This section looks for a transverse speed of sound of 4.0 km/s, within 0.1 km/s, among 14 crystals that contain tin. We compute the transverse speed of sound of each candidate separately, with PBE in the unnamed code.

The volume per atom of each candidate is known from earlier calculations. The values are listed below.

| candidate | structure | volume per atom (Å³) |
|---|---|---|
| SnSiO4 | C222_1 | 17.504 |
| Ba3Zr2SnO9 | Cmmm | 14.913 |
| CdSn3Te4 | Pm-3m | 31.770 |
| Y2GeSnO7 | Cm | 15.340 |
| ZnSnP2 | I-42d | 23.239 |
| Si4Ge4SnC | Imm2 | 20.636 |
| Ti2Sn3O10 | P4_2/mnm | 11.811 |
| Ti2Sn3O10 | Cmmm | 11.811 |
| HfTiNi2Sn2 | Pmn2_1 | 18.375 |
| Ba2ZrSnO6 | P4/mmm | 14.833 |
| CsTlSnF6 | P3m1 | 21.635 |
| InAuSn2 | P-3m1 | 27.470 |
| Si4GeSn | P3m1 | 23.327 |
| Ge2SnO6 | C2 | 15.675 |

In earlier results for crystals that contain tin, the volume per atom and the transverse speed of sound mostly move in opposite directions. A larger volume per atom thus points to a lower transverse speed of sound. This guides the choice. Si4GeSn is calculated first. It gives 3.7 km/s. The value falls short of the target. A smaller volume per atom is called for. Si4Ge4SnC has 20.636 Å³ and gives 3.4 km/s. Si4Ge4SnC does not follow the rule of thumb. Its result is further from the target. Other factors besides the volume per atom must matter. We go on. Since the result is too low, SnSiO4 comes next. Its volume per atom of 17.504 Å³ is smaller. The calculation gives 2.3 km/s. The result for SnSiO4 moved away from the target. This goes against the rule of thumb. So the volume per atom is not all that counts. The search goes on. Since the result is too low, Ti2Sn3O10 (P4_2/mnm) comes next. Its volume per atom of 11.811 Å³ is smaller. The calculation gives 4.0 km/s. This meets the target of 4.0 km/s, so the search ends here.